### A wanted ionisation energy among films with (11-20) faces

Question: which of 13 films with (11-20) faces reaches an ionisation energy of 7.701 eV, within 0.050 eV? I answer it one calculation at a time, with LDA in GPAW. Before computing the values, I relaxed the structures with PBEsol.

Earlier calculations give the band gap of each candidate:

| candidate | crystal structure | film | band gap (eV) |
|---|---|---|---|
| Y2Al3Ga5N10(11-20) | – | 8 Å, Y at the surface | 1.8 |
| Zn2SeS(11-20) | R3m | 5.8 Å | 2.1 |
| Zn2TeSe(11-20) | P3m1 | 4.1 Å | 2.9 |
| Hg2AsI(11-20) | R3m | 6.8 Å | 1.6 |
| AlGaSbAs(11-20) | – | 8 Å, Sb at the surface | 0.4 |
| AlBN2(11-20) | – | 7 Å, Al at the surface | 1.9 |
| In3SbP2(11-20) | P3m1 | 6.5 Å | 0.4 |
| HgCdTe2(11-20) | P3m1 | 4.6 Å | 1.8 |
| GaAlAs2(11-20) | – | 8 Å, As at the surface | 1.0 |
| MgSiAs2(11-20) | – | 10 Å, As at the surface | 0.4 |
| Al2O3(11-20) | R-3 | 9.6 Å | 3.6 |
| CdGeP2(11-20) | R3m | 8.0 Å | 0.4 |
| Al2TeC(11-20) | R3m | 3.6 Å | 1.4 |

Among films with (11-20) faces, a larger band gap has mostly gone with a higher ionisation energy in earlier results. This guides my choice.

1. First candidate: GaAlAs2(11-20). Result: 5.395 eV.
2. Below target. The next choice is Al2O3(11-20), with a larger band gap of 3.6 eV, giving 7.688 eV.

That matches 7.701 eV, so the search ends here.